# Matching a required electron affinity within films with (100) faces that contain phosphorus

An electron affinity of 4.66 eV, to within 0.06 eV, is sought among 15 films with (100) faces that contain phosphorus. One candidate at a time is calculated with r2SCAN in VASP. The calculations were performed on structures previously relaxed at the PBE level.

The band gap of each candidate is known from earlier calculations and is listed in the following table.

| candidate | crystal structure | film | band gap (eV) |
|---|---|---|---|
| GaIn4As3P2(100) | Imm2 | 8.5 Å | 1.2 |
| In5As4P(100) | I-4m2 | 8.7 Å | 1.1 |
| Al5As4P(100) | Imm2 | 8.0 Å | 1.6 |
| Al4GaP5(100) | I-4m2 | 5.8 Å | 0.7 |
| Li3PS4(100) | I-42m | 14.0 Å | 2.3 |
| Al4Ga2As3P3(100) | – | 8 Å, P at the surface | 1.5 |
| In3SbAsP(100) | Imm2 | 11.1 Å | 0.7 |
| Ga5Sb2As2P(100) | Imm2 | 8.3 Å | 1.2 |
| LiBeP(100) | P4/nmm | 9.0 Å | 1.7 |
| Al3Sb2P(100) | I-4m2 | 10.6 Å | 0.6 |
| Ga2In3P5(100) | I-4m2 | 6.1 Å | 0.7 |
| AlIn2AsP2(100) | Imm2 | 6.2 Å | 0.9 |
| Ga5As2P3(100) | I-4m2 | 5.9 Å | 0.6 |
| BaFe2P2O8(100) | P-1 | 8.1 Å | 0.7 |
| AuPS4(100) | I-4 | 16.4 Å | 0.4 |

For films with (100) faces that contain phosphorus, a smaller electron affinity has mostly been found together with a larger band gap in earlier results, and candidates are chosen on this basis.

Starting with GaIn4As3P2(100), the result is 4.04 eV. As the value lies below the target, Al4GaP5(100) is selected, having a smaller band gap of 0.7 eV. It gives 5.10 eV. By a straight line through the last two points, the target lies near a band gap of 0.9 eV. AlIn2AsP2(100), with 0.9 eV, comes closest and gives 4.62 eV. This is the crystal that was sought, and the search ends after three runs.